The task is to find, among 11 crystals that contain aluminium, a crystal with a maximum zone-centre phonon frequency without LO shift of 272 cm⁻¹, to within 20 cm⁻¹, calculating one candidate at a time with PBE in SIESTA. Each candidate's bulk modulus is already known from earlier calculations, and the table below lists them:

| candidate | bulk modulus (GPa) |
|---|---|
| AlIn2Bi3 (P3m1) | 33.67 |
| YScAlN3 (P3m1) | 189.67 |
| Al3Co (Cu3Au type) | 131.19 |
| NbAlO4 (I4_1/a) | 209.63 |
| AlInAs2 (R3m) | 58.06 |
| Ba2TaAlO6 (Fm-3m) | 160.75 |
| ZrAl2Cu (P4/nmm) | 101.93 |
| AlN (wurtzite) | 192.50 |
| HgAl2Se4 (spinel) | 66.69 |
| Al2S3 (R-3c) | 95.82 |
| Al2Au (antifluorite) | 101.01 |

What guides the choice is a trend in earlier results for crystals that contain aluminium: where the bulk modulus is higher, the maximum zone-centre phonon frequency without LO shift is mostly higher too.

1. First up is Al2S3, which gives 404 cm⁻¹.
2. The result is too high, so a crystal with a lower bulk modulus comes next: AlInAs2, with a bulk modulus of 58.06 GPa. It gives 345 cm⁻¹.
3. The value lies above the target. A crystal with a lower bulk modulus should help, so AlIn2Bi3 (33.67 GPa) is next, giving 266 cm⁻¹.

With 266 cm⁻¹, AlIn2Bi3 meets the target of 272 cm⁻¹. The search took three runs.